Among 11 crystals that contain zinc, which reaches a band gap of 1.5 eV to within 0.1 eV? Calculations with VASP at the PBEsol level, one crystal at a time, decide it. Earlier calculations give the mean nearest-neighbour distance of each candidate:

| candidate | mean nearest-neighbour distance (Å) |
|---|---|
| ZnAlCdAgS4 (I-4) | 2.3338 |
| ZnCd2Te2S (I-4m2) | 2.5954 |
| Mg3Zn6Cd3Se8S4 (Cm) | 2.4146 |
| ZnCd3Se3S (Amm2) | 2.5122 |
| ZnSnPb3S5 (I4mm) | 2.5861 |
| ZnSi2SnO7 (C2) | 1.7044 |
| ZnI2O6 (P2_1) | 1.8669 |
| Zn6AsP3 (R-3m) | 2.4396 |
| TaZn2 (Cmmm) | 2.7252 |
| Zn3Cd4HgTe8 (C2) | 2.6868 |
| Mg3Zn5Cd2Te10 (Pm) | 2.6793 |

Following earlier results for crystals that contain zinc, in which a larger mean nearest-neighbour distance mostly came with a smaller band gap, the choice is made accordingly. We start with TaZn2, which gives 0.0 eV. Since the value is too low, we pick ZnAlCdAgS4 with its smaller mean nearest-neighbour distance (2.3338 Å) and obtain 1.5 eV. The target, 1.5 eV, is met within tolerance, so the search ends with this crystal after two runs.